The question is at which pressure the density of Ru2SnPbO6 (P4/mmm) reaches 8.65 g/cm³, within 0.02 g/cm³. Calculations with PBEsol in SIESTA 5.4.2 answer it. Calculations are available only at 0, 2, 4 and 8 GPa, so the answer must be chosen from these settings.

Starting at 8 GPa gives 8.88 g/cm³. Because pressure raises the density, a value that is too high calls for a move to 2 GPa. That setting gives 8.65 g/cm³. This meets the target of 8.65 g/cm³ within the tolerance, and no further runs are needed.